This search looks among 13 nitrogen interstitials for one with a defect formation energy of −0.89 eV, within 0.20 eV. Candidates are calculated one by one with PET-MAD-S 1.6 in UPET 0.3.1. For each candidate, earlier calculations provide the maximum shift of a host atom. These values are given in the table.

```
candidate	crystal structure	defect	max. shift of a host atom (Å)
Hf2AlN	P6_3/mmc	N interstitial, cell of 33 atoms	0.1
TiN	rock salt	N interstitial, cell of 55 atoms	0.7
TiRu	CsCl type	N interstitial, cell of 33 atoms	0.4
LiIn	CsCl type	N interstitial, cell of 33 atoms	0.4
Al3NiPt	Cm	N interstitial, −0.5% biaxial strain in the (11-20) plane, cell of 31 atoms	0.3
Mg	hcp	N interstitial, cell of 37 atoms	0.1
WSi2	I4/mmm	N interstitial, cell of 28 atoms	0.2
WN	wurtzite	N interstitial, cell of 37 atoms	1.4
NbN	WC type	N interstitial, cell of 37 atoms	0.7
ZrTiInC	P-6m2	N interstitial, cell of 33 atoms	0.4
Al4In	I4/mmm	N interstitial, cell of 26 atoms	0.2
ZrNbCN	P3m1	N interstitial, cell of 37 atoms	0.2
HfBe2	P6/mmm	N interstitial, cell of 37 atoms	0.2
```

For nitrogen interstitials, earlier results link the maximum shift of a host atom and the defect formation energy. A larger maximum shift of a host atom mostly means a higher defect formation energy. The choice of candidates follows this rule. The first candidate is the N interstitial in Al3NiPt. Its defect formation energy comes out at 0.11 eV. The value exceeds the target. The N interstitial in WSi2, whose maximum shift of a host atom is smaller at 0.2 Å, is calculated next. It gives 3.01 eV. This goes against the rule of thumb. The N interstitial in WSi2 moved the result away from the target, so other factors besides the maximum shift of a host atom matter. The search continues. Since the value is too high, we move to a smaller maximum shift of a host atom. The candidate is the N interstitial in Hf2AlN (0.1 Å), which gives −1.02 eV. This is the crystal we were looking for. No more candidates are needed.